**The volume per atom of crystals that contain barium and the search for a target value**

The question is which of 8 crystals that contain barium has a volume per atom within 0.8 Å³ of 27.2 Å³. Calculations with PBE in VASP are made for one candidate after another.

The mean atomic mass of each candidate is already known and listed below.

| candidate | structure | mean atomic mass (u) |
|---|---|---|
| BaSr2O2 | P-3m1 | 68.9 |
| Ba3Mg | Cu3Au type | 109.1 |
| BaNa2MnP2O8 | P-3m1 | 30.6 |
| BaCaS2 | P4/mmm | 60.4 |
| Ba3Mo | P6/mmm | 127.0 |
| BaSn2 | P-3m1 | 124.9 |
| BaHg | CsCl type | 169.0 |
| BaH4Br2O2 | C2/c | 37.0 |

Among crystals that contain barium, a higher mean atomic mass mostly goes with a larger volume per atom, as earlier results show. The search uses this to choose the next candidate.

The first candidate is Ba3Mg. Its volume per atom comes out as 50.6 Å³. Since the result is too high, BaNa2MnP2O8 is chosen next for its lower mean atomic mass of 30.6 u. It yields 13.2 Å³. A straight line through the last two results puts the target at a mean atomic mass of about 60.0 u. Of the crystals left, BaCaS2 comes nearest (60.4 u) and gives 29.2 Å³. Since the result lies above the target, a crystal with a lower mean atomic mass is taken next: BaH4Br2O2, at 37.0 u, which gives 16.6 Å³. The four runs did not yield a crystal that meets the target of 27.2 Å³. On the basis of the results and the search rule, such a crystal would have a mean atomic mass between 37.0 u and 60.4 u. There is no remaining candidate in that range. The closest value obtained was 29.2 Å³, for BaCaS2.